# Strain along [111] under uniaxial stress and the mean nearest-neighbour distance of SrSnO3 (cubic perovskite)

At which strain along [111] under uniaxial stress does the mean nearest-neighbour distance of SrSnO3 (cubic perovskite) reach 2.1999 Å, within 0.0003 Å? PBEsol calculations in Quantum ESPRESSO answer this. Calculations are available only at -2, -1, 0, +1 and +2 %.

Starting at 0 %, the run gives 2.1991 Å. The current result is too low, and stretching a crystal usually moves its atoms apart. The search therefore moves to +2 %. This gives 2.2010 Å.

A linear estimate through the last two points gives about +0.8 %, so the next run is at +1 %. It yields 2.1999 Å. With this run the target of 2.1999 Å is reached within the tolerance, after three runs in all.